The goal here is to find the share of As replaced by Sb at which AlAs (rock salt) has a maximum zone-centre vibration frequency of 236 cm⁻¹, within 5 cm⁻¹. We answer this with LDA, using CP2K. You may choose only among 25, 50, 75 and 100 %, since no other settings can be run.

The search begins with a run at 25 %, which gives 307 cm⁻¹. The first run used a setting at one end of the range, and its value came out too high. Only settings on one side remain, so the next run uses 75 %. It gives 239 cm⁻¹. Since this is close enough to 236 cm⁻¹, the search is complete.